This part searches for a value of the biaxial strain in the (001) plane that brings the minimum direct gap of TiGeO4 (I-4m2) to 4.133 eV. Results within 0.008 eV count as a match. The method is HSEsol, and the program is VASP 6.6.1. The crystal structures had been relaxed with PBEsol before these calculations. We were limited to runs at -2.4, -1.2, 0, +1.2 and +2.4 %.

At 0 %, the first run gives 4.194 eV.
So far the value is too high. A single run cannot show the direction. The next run is at +1.2 %. It gives 4.160 eV.
Following a straight line through the last two points, the target lies near +2.2 %. The next run is therefore at +2.4 %. It gives 4.137 eV.
The target of 4.133 eV is met within the tolerance. The search took three runs.

The runs described so far are listed below. The first run is at the top.

| strain (%) | minimum direct gap (eV) |
|---|---|
| 0 | 4.194 |
| 1.2 | 4.160 |
| 2.4 | 4.137 |